For CdSe (wurtzite), the aim is an electron affinity of 4.538 eV, within 0.020 eV. The thickness of a film with (10-10) faces is varied, and each setting is calculated with PBEsol+D3(BJ) in VASP. Before these calculations, all structures had been relaxed with PBEsol. Calculations are available only at 7.4, 11.2, 14.9 and 18.6 Å.

The first setting tried is 18.6 Å. It gives 4.759 eV.

The opening run, at an outermost setting, returned a value above the target. All remaining candidates lie on one side of it. The search continues with 11.2 Å, which gives 4.541 eV. This result is within the tolerance. No further run is needed.